## Crystals that contain carbon: identification of a crystal with a specified volume per atom

A crystal with a volume per atom of 12.0 Å³ (tolerance 0.3 Å³) is sought among 11 crystals that contain carbon. Each candidate is calculated in turn, using PBE in GPAW. The candidates are listed with their known mean atomic masses:

```
candidate   structure  mean atomic mass (u)
Si3Ge2PbC2       P3m1                 57.59
SrHfCO            R3m                 73.53
TiSiC2           P3m1                 24.99
Mn6AlGaC2       Fm-3m                 45.04
LaYB4C4          P4/m                 31.91
Al3B5C           Amm2                 16.33
SiGeCSO            Cc                 32.16
Si5Ge4PbC2         Cm                 55.18
Sc3RuC4          Immm                 35.50
LaC2           I4/mmm                 54.31
Si2PbC3         I-4m2                 49.90
```

Previous results show that, for crystals that contain carbon, the mean atomic masses and volumes per atom mostly rise together: a higher mean atomic mass goes with a larger volume per atom. The choice was made accordingly.

For Al3B5C, taken first, the volume per atom is found to be 8.7 Å³. The value falls short of the target. A higher mean atomic mass is chosen, that of SiGeCSO (32.16 u), giving 17.3 Å³. Linear estimate: mean atomic mass about 22.40 u. The closest remaining candidate is TiSiC2, at 24.99 u. Result: 11.9 Å³. This crystal is the one sought, and the search ends here.